## Target lattice parameter a for Te2C (Pa-3): search over pressure

Goal: a lattice parameter a of 7.24 Å for Te2C (Pa-3), within 0.03 Å, by varying the pressure. All runs use rVV10 in VASP 6.6.1. Each run must use one of the following settings: 0, 1.5, 3 and 6 GPa.

Starting at 0 GPa, the result is 7.49 Å.

With the value too high, the search moves toward 3 GPa because pressure usually shortens the lattice parameters. That run gives 7.07 Å.

From a straight line through the last two results, the target lies near 1.8 GPa. At 1.5 GPa, the closest available setting, the result is 7.23 Å.

The tolerance is met, which completes the search after three runs.